This search goes through 11 crystals that contain silicon to find a minimum direct gap of 5.63 eV within 0.20 eV. The calculations use HSEsol in VASP, one candidate at a time. The crystal structures had been relaxed beforehand with a different method, PBEsol.

The mean atomic mass is available for all candidates and appears in the following table.

```
candidate	structure	mean atomic mass (u)
ZrHf2SiO8	I-4m2	50.4
Hf2SiSnO8	I-4m2	52.6
LiSi2N3	Cmc2_1	17.5
ZnSiAsP	P3m1	49.8
Si3GeC4	Cm	25.6
Si5GeN8	F-43m	23.2
CrSi2	P6_422	36.1
Si2Sn	I4_1/amd	58.3
Mg2SiGeO6	Cc	24.5
RuSi	P2_13	64.6
SiSn	P3m1	73.4
```

Earlier results for crystals that contain silicon show that those with a higher mean atomic mass mostly have a smaller minimum direct gap. This guides the choice among the candidates.

The first calculation, for ZnSiAsP, gives 0.31 eV. The result is below the target. A lower mean atomic mass is chosen next: LiSi2N3, with 17.5 u, which gives 6.96 eV. A straight line through the last two results puts the target at a mean atomic mass of about 24.0 u. Of the remaining candidates, Mg2SiGeO6 comes nearest, with 24.5 u. It gives 5.51 eV. This value is within the tolerance. The search ends with this crystal, after three runs.